Our goal is a band gap of 2.30 eV, within 0.20 eV, among 12 crystals of three elements. We compute the band gap of one candidate after another with SCAN in GPAW. PBE supplies the relaxed structures on which these calculations rest. For each candidate, the table gives the known mean atomic mass.

| candidate | mean atomic mass (u) |
|---|---|
| AuSbTe2 (R3m) | 143.5 |
| SiGeO4 (P6_3) | 27.5 |
| BaTiO3 (cubic perovskite) | 46.6 |
| BaCd2P2 (P-3m1) | 84.8 |
| TiGe2O6 (C222) | 32.1 |
| Si4Sn5C3 (Cm) | 61.8 |
| ZrHfO4 (P-4m2) | 55.6 |
| Cs6I4O (R-3c) | 120.1 |
| BaZrO3 (cubic perovskite) | 55.3 |
| GePb3C2 (I-4m2) | 119.7 |
| CrFeO3 (R3c) | 31.2 |
| HfGeO4 (Cmmm) | 52.5 |

Among crystals of three elements, a higher mean atomic mass mostly goes with a smaller band gap, according to earlier results. This guides our next pick. Our first choice, TiGe2O6, yields 4.46 eV. Too high. A higher mean atomic mass should help, so we try Si4Sn5C3 (61.8 u) and get 0.00 eV. We fit a straight line to the last two results and read off a mean atomic mass of about 46.5 u. Next is BaTiO3, whose mean atomic mass of 46.6 u is closest. It gives 2.12 eV. That value matches the target, 2.30 eV, and the search ends after three runs.